To find out at which share of Te replaced by S the lattice parameter a of MgTe (wurtzite) equals 4.29 Å to within 0.03 Å, a series of HSE06 calculations was run in VASP. Only the settings 0, 25, 50, 75 and 100 % were available for the runs.

The first run, at 75 %, gives 4.17 Å. Because the value is too low and the direction is not yet known, the next run was made at 50 %, and it gives 4.31 Å. This meets the target of 4.29 Å within the tolerance, which brought the search to an end. Interpolation between the runs places exactly 4.29 Å at roughly 53.6 %.